### Among crystals that contain carbon: a crystal with a target shear modulus

For 13 crystals that contain carbon, a shear modulus of 117.3 GPa is sought, within 4.0 GPa. One candidate at a time is calculated, using GFN1-xTB in tblite 0.8.0.

The mean nearest-neighbour distance of each candidate is known from earlier calculations. The values are listed below.

```
candidate         mean nearest-neighbour distance (Å)
Ti3CN2 (Cmcm)                                  2.0895
Si2Ge3C (P3m1)                                 2.2501
HfTi3C2N2 (Pmm2)                               2.1010
LiHgC12 (P6/mmm)                               1.6677
Ge3C (P6_3mc)                                  2.1726
Ge7C (P-43m)                                   2.3069
GeSnC14 (P-42m)                                1.6563
Ge4C (I-4m2)                                   2.2998
Si4SnC5 (P3m1)                                 1.9336
TiSi4C5 (R3m)                                  1.9228
Ti2CN (P4/mmm)                                 2.1188
Ge3C (P-3m1)                                   2.1799
LiZnC12 (P6/mmm)                               1.6378
```

It has been found for crystals that contain carbon that, where the mean nearest-neighbour distance is larger, the shear modulus is mostly lower. This guides the search.

A first calculation is made for Si4SnC5. It gives 121.9 GPa. The result is too high. A larger mean nearest-neighbour distance is therefore sought. HfTi3C2N2 is chosen (2.1010 Å), and it gives 120.3 GPa. This crystal is accordingly the one looked for, and no further crystals are examined.